This section determines the share of Ba replaced by Sr at which BaAlGeH (P3m1) has a density of 4.80 g/cm³, to within 0.03 g/cm³, using PBEsol calculations in VASP. Only a fixed set of settings could be run, namely 0, 33.3, 66.7 and 100 %.

The first run, at 100 %, gave 4.16 g/cm³.

At the extreme setting used first, the result came out too low. This left settings on one side only, and the following run, at 33.3 %, gave 4.59 g/cm³.

A straight line through the last two runs reaches the target at about 1 %. The nearest available setting is 0 %, and it gave 4.78 g/cm³.

With this value inside the tolerance, I ended the search, having made three runs.